For ZnO (zinc blende), the aim is to find the pressure at which the lattice parameter a comes to 4.5229 Å, within 0.0030 Å, using PET-OMAD-S calculations in UPET 0.3.1. Only the settings 0, 1.5, 3 and 6 GPa were available for the runs.

At 0 GPa, the first run yields 4.5525 Å.

It is known that pressure usually shortens the lattice parameters. With the present value too high, the next run therefore uses 3 GPa, which yields 4.5221 Å. Here the tolerance is met, and the search stops after two runs in total.